Selecting from films with (111) faces by their ionisation energies

The task is to find, among 13 films with (111) faces, one whose ionisation energy is 7.78 eV within 0.10 eV. Candidates are calculated one by one with PBEsol, using GPAW 26.7.0. The table that follows lists the band gap of each candidate, taken from earlier calculations.

<table>
<tr><th>candidate</th><th>crystal structure</th><th>film</th><th>band gap (eV)</th></tr>
<tr><td>Mg2Ge(111)</td><td>–</td><td>11 Å, Mg at the surface</td><td>0.463</td></tr>
<tr><td>CaF2(111)</td><td>fluorite</td><td>15.6 Å</td><td>6.840</td></tr>
<tr><td>SrF2(111)</td><td>fluorite</td><td>13.3 Å</td><td>6.493</td></tr>
<tr><td>SnF2(111)</td><td>fluorite</td><td>16.7 Å</td><td>2.978</td></tr>
<tr><td>Si(111)</td><td>diamond</td><td>18.8 Å, H-capped</td><td>0.720</td></tr>
<tr><td>Cs2TeI6(111)</td><td>Fm-3m</td><td>6.7 Å</td><td>1.643</td></tr>
<tr><td>Sn(111)</td><td>diamond</td><td>7.5 Å, H-capped</td><td>0.301</td></tr>
<tr><td>Ge(111)</td><td>diamond</td><td>6.6 Å, H-capped</td><td>0.682</td></tr>
<tr><td>CaBrCl(111)</td><td>–</td><td>8 Å, Br at the surface</td><td>4.872</td></tr>
<tr><td>Mg3BeSi2(111)</td><td>–</td><td>15 Å, Be at the surface</td><td>0.222</td></tr>
<tr><td>Na2S(111)</td><td>–</td><td>11 Å, Na at the surface</td><td>2.422</td></tr>
<tr><td>Cs2GeCl6(111)</td><td>Fm-3m</td><td>17.7 Å</td><td>2.228</td></tr>
<tr><td>PbF2(111)</td><td>fluorite</td><td>17.0 Å</td><td>4.053</td></tr>
</table>

In the search that follows, one guide is the trend seen earlier for films with (111) faces: where the band gap is larger, the ionisation energy is mostly higher as well. For SnF2(111), the first candidate, the calculation gives 5.55 eV. Being too low, the value points to a larger band gap. Accordingly, SrF2(111) (6.493 eV) is calculated next, giving 7.75 eV. The crystal sought is therefore this one, found within the tolerance of the target after two runs.